Search over the share of Ge replaced by C for SiGe (zinc blende), target longitudinal speed of sound 6.3 km/s, tolerance 0.2 km/s. Method PET-OMAD-S, program UPET. Available settings for the runs: 0, 25, 50, 75 and 100 %. No other values can be run.

Run 1, at 75 %, gives 9.1 km/s. Result too high, direction unknown from one point. Run at 100 % gives 11.7 km/s. The last two runs, joined by a straight line, put the target near 48 %. At 50 %, the nearest setting, the result is 7.3 km/s. Not yet far enough. Continuing in the same direction to 25 % gives 6.4 km/s. The target was 6.3 km/s, and this result is within tolerance. Done.